Using MACE with MACE-MPA-0, I looked for the strain along [010] under uniaxial stress at which the uniaxial stress of TiNiSi (Pnma) came to 4.177 GPa, allowing a deviation of 0.400 GPa. Runs were possible at -3, -1.5, +1.5 and +3 % and at no other settings.

My first run was at -3 %. It gave -4.226 GPa. Since more stretching needs more tensile stress and the current value was too low, the next run went to +1.5 %. That run gave 2.070 GPa. From a linear estimate based on the last two runs, the target lay at about +3.0 %. I used +3 %, the nearest setting available, and got 4.035 GPa. That matched the target of 4.177 GPa within the tolerance, so I stopped.